Zr2Ti3N5 (I4/mmm): solving for the biaxial strain in the (001) plane at a wanted density

Question: at what biaxial strain in the (001) plane does the density of Zr2Ti3N5 (I4/mmm) reach 5.958 g/cm³, within 0.010 g/cm³? I answered this with PBE calculations in SIESTA. Only -1.5, -0.75, 0, +0.75 and +1.5 % can be run, and nothing in between.

A first run at 0 % yields 6.088 g/cm³. Current result: too high. Stretching a crystal usually lowers its density, so the correction points one way, and +1.5 % is the next run. It gives 5.952 g/cm³.

That is close enough to 5.958 g/cm³ to be within the tolerance, so no further runs are needed. Interpolated between the runs, 5.958 g/cm³ exactly corresponds to about +1.434 %.